The study searches 8 crystals of three elements for one with a Young's modulus of 80 GPa, within 9 GPa. We compute the Young's modulus for one candidate after another, using PET-OMat-S in UPET. The following table collects the mean nearest-neighbour distance of the candidates, taken from earlier calculations.

```json
[
  {"candidate": "La4SeS3", "structure": "Pm-3m", "mean nearest-neighbour distance (Å)": 2.97},
  {"candidate": "ZrHfH2", "structure": "Pmm2", "mean nearest-neighbour distance (Å)": 2.02},
  {"candidate": "Ba2HfTe4", "structure": "I4/mmm", "mean nearest-neighbour distance (Å)": 3.00},
  {"candidate": "TiAlNi2", "structure": "Heusler", "mean nearest-neighbour distance (Å)": 2.55},
  {"candidate": "Ta2Al3Ru3", "structure": "Pmmm", "mean nearest-neighbour distance (Å)": 2.67},
  {"candidate": "Mn2PdIr", "structure": "P4/mmm", "mean nearest-neighbour distance (Å)": 2.66},
  {"candidate": "Al2CO", "structure": "R-3m", "mean nearest-neighbour distance (Å)": 1.97},
  {"candidate": "ZrTi2N3", "structure": "Cmcm", "mean nearest-neighbour distance (Å)": 2.14}
]
```

Among crystals of three elements, a larger mean nearest-neighbour distance mostly goes with a lower Young's modulus, according to earlier results. The search uses this to pick the next candidate. For Ba2HfTe4, the first candidate, we obtain a Young's modulus of 40 GPa. The result falls short of the target. We therefore pick Ta2Al3Ru3, whose mean nearest-neighbour distance is smaller at 2.67 Å, and obtain 152 GPa. A linear estimate from the last two results suggests a mean nearest-neighbour distance of about 2.88 Å. Among those left, La4SeS3 is nearest, at 2.97 Å. Its result is 80 GPa. The search therefore ends with this crystal after three runs.